At which pressure does the mean nearest-neighbour distance of YOF (R-3m) come to 2.281 Å, within 0.003 Å? This was answered with PBEsol calculations in GPAW 26.7.0. Runs were possible only at 0, 2.5, 5 and 10 GPa.

The search started at 10 GPa, which gave 2.245 Å. The value so far was too low. Since pressure usually brings the atoms closer together, the next run used 2.5 GPa, which gave 2.282 Å. The result fell inside the tolerance, so no further runs were made. The search took two runs.